Among 10 crystals that contain phosphorus we look for a crystal whose maximum zone-centre phonon frequency without LO shift is 250 cm⁻¹ to within 10 cm⁻¹. Each candidate is calculated separately with MACE-MPA-0, using MACE 0.3.16. The following table gives the known mean atomic mass of every candidate.

| candidate | mean atomic mass (u) |
|---|---|
| CaGeBP (P4/nmm) | 38.6 |
| MgIn2SbP (P6_3mc) | 81.3 |
| EuZn2AsP (P3m1) | 77.7 |
| Cu4AsP (P4mm) | 60.0 |
| SrCd2SbP (P3m1) | 93.0 |
| MgZn2P2 (P-3m1) | 43.4 |
| GaIn2P3 (Imm2) | 65.4 |
| Cd2PI (P3m1) | 95.7 |
| Al4Sb2AsP (R3m) | 57.2 |
| Ta3Nb3P4C2 (P-3m1) | 80.8 |

For crystals that contain phosphorus, earlier results suggest that a higher mean atomic mass usually comes with a lower maximum zone-centre phonon frequency without LO shift, so the choice follows that trend.

First, MgZn2P2 is calculated, with a maximum zone-centre phonon frequency without LO shift of 279 cm⁻¹.

The result is above the target. The next candidate should have a higher mean atomic mass, and Al4Sb2AsP (mean atomic mass 57.2 u) gives 386 cm⁻¹.

Against the rule of thumb, Al4Sb2AsP lies further from the target than the previous candidate. Factors other than the mean atomic mass also play a part. The search continues. A candidate with a higher mean atomic mass should bring the value down. The next one is EuZn2AsP, whose mean atomic mass is 77.7 u, and it gives 248 cm⁻¹.

With a result this close to 250 cm⁻¹, this crystal is the one looked for, and the search is complete.